### Searching crystals of three elements for a target density

The candidates are 11 crystals of three elements, and the target is a density of 7.79 g/cm³, within 0.40 g/cm³. Calculations with LDA in SIESTA 5.4.2 treat them one at a time.

The mean atomic mass of each candidate is already known and listed below.

| candidate | structure | mean atomic mass (u) |
|---|---|---|
| CrSbO3 | R3c | 44.35 |
| Al4Ni2W3 | C222 | 86.31 |
| Al3Ni2Rh | P-3m1 | 50.21 |
| WC3O8 | C2 | 28.99 |
| Co3Cu3W2 | Amm2 | 91.89 |
| SrGa2Ir3 | P6/mmm | 133.95 |
| Na4H3I | Pm-3m | 27.74 |
| Ti7C2N5 | C2/m | 30.65 |
| Li4PCl | R-3m | 15.70 |
| CoPt3Si4 | Pm | 94.56 |
| InCu6Sn | P-6m2 | 76.85 |

Within crystals of three elements, those with a higher mean atomic mass have mostly shown a higher density in earlier results, and the selection follows this rule.

1. First, Al4Ni2W3 is calculated, giving a density of 10.46 g/cm³.
2. The value is too high, which points to a lower mean atomic mass. The next candidate, InCu6Sn at 76.85 u, gives 9.54 g/cm³.
3. The last two results, taken along a straight line, suggest a mean atomic mass of roughly 58.86 u. Among the candidates left, Al3Ni2Rh with 50.21 u is the closest match and gives 6.95 g/cm³.

After three runs, the search stops short of its aim. The accumulated results and the guiding rule place the mean atomic mass of the wanted crystal between 50.21 u and 76.85 u. None of the remaining candidates lies in that interval, and the nearest value obtained was 6.95 g/cm³, for Al3Ni2Rh.